**A target lattice parameter a among crystals with the zinc-blende structure**

Among 14 crystals with the zinc-blende structure, the task is to identify a crystal whose lattice parameter a equals 6.252 Å within 0.060 Å. Each candidate in turn is calculated with MS2 in VASP 6.6.1. The known values of the mean atomic mass for the candidates are collected in the following table.

<table>
<tr><th>candidate</th><th>mean atomic mass (u)</th></tr>
<tr><td>TiC</td><td>30</td></tr>
<tr><td>InP</td><td>73</td></tr>
<tr><td>BP</td><td>21</td></tr>
<tr><td>AlP</td><td>29</td></tr>
<tr><td>GaSb</td><td>96</td></tr>
<tr><td>GeSn</td><td>96</td></tr>
<tr><td>InAs</td><td>95</td></tr>
<tr><td>SiPb</td><td>118</td></tr>
<tr><td>SiGe</td><td>50</td></tr>
<tr><td>BeO</td><td>13</td></tr>
<tr><td>HfC</td><td>95</td></tr>
<tr><td>GaP</td><td>50</td></tr>
<tr><td>ScN</td><td>29</td></tr>
<tr><td>InN</td><td>64</td></tr>
</table>

Earlier results for crystals with the zinc-blende structure indicate that a higher mean atomic mass mostly goes together with a larger lattice parameter a. The choice of candidates was based on this.

For GaSb, the first candidate, the lattice parameter a is 6.109 Å. With the result too low, SiPb is chosen next for its higher mean atomic mass of 118 u. It gives 6.227 Å. This crystal is therefore the one that was sought, found after two runs.